## Tuning the density of AgMo (Cmmm) by biaxial strain in the (100) plane

Calculations (r2SCAN, VASP 6.6.1) are used to find at which biaxial strain in the (100) plane the density of AgMo (Cmmm) equals 10.508 g/cm³, to within 0.004 g/cm³. Calculations can be carried out at -2.4, -1.6, -0.8 and 0 % and at no other settings.

At 0 %, 10.454 g/cm³ is obtained. The value so far is too low. Since stretching a crystal usually lowers its density, the next setting was taken on the side this indicates: -1.6 %, which gave 10.510 g/cm³. This falls within the tolerance, so no further settings were tried.